## Searching over the share of In replaced by Al for a chosen density of InP (zinc blende)

Using PBE in Quantum ESPRESSO, I searched for the share of In replaced by Al at which InP (zinc blende) has a density of 2.994 g/cm³, within 0.100 g/cm³. Runs were only possible at 0, 25, 50, 75 and 100 %, so the answer is limited to those points.

The first run, at 100 %, gives 2.307 g/cm³. With the first run at the end of the range already too low, the search could only move one way. Running 50 % gave 3.614 g/cm³. A straight line through the last two runs reaches the target at about 74 %. The nearest available setting is 75 %, which gives 3.004 g/cm³. Close enough: the result is within tolerance, and three runs were needed in total.